### A screen of films that contain tin for a chosen electron affinity

Among 10 films that contain tin, we look for an electron affinity of 5.51 eV, allowing a tolerance of 0.06 eV. The electron affinity is computed with PBEsol in the unnamed plane-wave code, one candidate at a time.

For each candidate, the mean nearest-neighbour distance from earlier calculations is given in the table below.

| candidate | crystal structure | film | mean nearest-neighbour distance (Å) |
|---|---|---|---|
| GeSnTe2(11-20) | R3m | 4.3 Å | 2.83 |
| Ag2SnTe2Se(010) | Cmc2_1 | 20.1 Å | 2.65 |
| Ge3SnTe2Se2(010) | Cm | 10.3 Å | 2.63 |
| SnSeS(110) | Imma | 5.3 Å | 2.52 |
| Be5Sn5Sb4P6(110) | – | 10 Å, Sb at the surface | 2.28 |
| SnSiO4(100) | I-4 | 13.1 Å | 1.69 |
| Zn2GeSnAs4(100) | I-4 | 11.5 Å | 2.45 |
| Si3SnF(100) | – | 13 Å, H-capped, F at the surface | 2.12 |
| GeSnSeS(11-20) | R3m | 6.0 Å | 2.48 |
| GeSn3C2(11-20) | P3m1 | 3.8 Å | 2.17 |

Earlier results for films that contain tin show a tendency for the electron affinity to be smaller when the mean nearest-neighbour distance is larger. This is used to guide the selection. The first candidate is SnSeS(110), with an electron affinity of 4.71 eV. This is too low, so a crystal with a smaller mean nearest-neighbour distance comes next: GeSn3C2(11-20), whose mean nearest-neighbour distance is 2.17 Å. It gives 4.20 eV. Contrary to the rule of thumb, GeSn3C2(11-20) takes the result further from the target. The mean nearest-neighbour distance evidently does not decide alone, and we continue. With the result below the target, we continue with SnSiO4(100), whose mean nearest-neighbour distance is smaller at 1.69 Å. It gives 5.53 eV. This crystal is therefore the one that was sought, and the search ends after three runs.